# A target density among crystals of space group P3m1

Question: which of 16 crystals of space group P3m1 has a density of 4.364 g/cm³, within 0.100 g/cm³? The density is calculated with LAK in VASP 6.6.1, one candidate at a time. Each candidate's mean atomic mass, known in advance, is given below.

```
candidate   mean atomic mass (u)
AlGaAsN                       46
AlIn2AsP2                     66
AlBN2                         16
AlBPN                         21
GaInP2                        62
Cd2SeS                        84
AlBAsN                        32
ScAl2N3                       23
AlBSbN                        43
CuAuSn2                      124
AlGaIn2N4                     48
Al5BP6                        28
ScAlN2                        25
Al2GaB3Sb6                    74
Si5Ge3                        45
SiGe5                         65
```

The choice uses a trend from earlier results for crystals of space group P3m1: where the mean atomic mass is higher, the density is mostly higher.

1. For ScAlN2, the first candidate, the density is 3.283 g/cm³.
2. The value falls short of the target, so the choice moves to a higher mean atomic mass. Si5Ge3 (45 u) gives 3.432 g/cm³.
3. Too low, so next a crystal with a higher mean atomic mass: GaInP2, at 62 u. It gives 4.294 g/cm³.

This is the crystal sought, and the search stops here after three runs.